Which thickness of a film with (010) faces gives Cd4SeS3 (Cm) an electron affinity of 3.512 eV? The tolerance is 0.030 eV. Runs with PBE+D3 in SIESTA 5.4.2 settle this. Runs are available only at the following settings: 4.2, 6.4, 8.5 and 10.6 Å.

Run one is at 10.6 Å. It gives 4.078 eV. The opening run used the extreme setting at one end. Its value lay above the target. The remaining candidates all lie on one side of it. Of these, 8.5 Å comes next. It yields 4.025 eV. The direction was right, the step too short. A run at 6.4 Å goes further. The result is 3.774 eV. The trend is right but incomplete. The run at 4.2 Å, further along, gives 3.508 eV. This lies within the tolerance, and the search ends.